Target: a minimum direct gap of 2.25 eV ± 0.10 eV, among 13 crystals of four elements. Each minimum direct gap is calculated individually with PBEsol in GPAW. The table lists the formation energy of each candidate, taken from earlier calculations.

| candidate | formation energy (eV/atom) |
|---|---|
| Mg3Cd3TeS5 (P3m1) | −0.956 |
| AlCuAsCl (R3m) | −0.410 |
| GeSnCO (R3m) | −0.004 |
| AlTlAsP (P3m1) | −0.110 |
| CdSi2SnO7 (C2) | −2.199 |
| WMoPb2O8 (I-4) | −1.890 |
| Na2CdSnSe4 (I-42m) | −0.708 |
| TlPbI2Br (P2_1/m) | −0.765 |
| Hg2PbSeS2 (I-4m2) | −0.228 |
| AlIn2Cu3O6 (C2/m) | −1.417 |
| CsGeI2Br (P4/mmm) | −1.106 |
| Ba2BiPO6 (Fm-3m) | −2.207 |
| GeSnSeS (Pmc2_1) | −0.381 |

Previous results for crystals of four elements show formation energy and minimum direct gap moving in opposite directions in most cases, with a higher formation energy usually paired with a smaller minimum direct gap. This guides the selection. The first candidate is AlIn2Cu3O6, with a minimum direct gap of 1.30 eV. Since the value is too low, we choose Ba2BiPO6, whose formation energy is lower at −2.207 eV/atom. The result is 2.97 eV. A linear estimate from the last two results points to a formation energy near −1.866 eV/atom. The closest remaining candidate is WMoPb2O8, at −1.890 eV/atom, with a result of 2.76 eV. The search ends here without a match. The results so far and the search rule put the wanted crystal at a formation energy between −1.890 eV/atom and −1.417 eV/atom, but none of the untried candidates falls in that range. The closest result was that of WMoPb2O8, at 2.76 eV.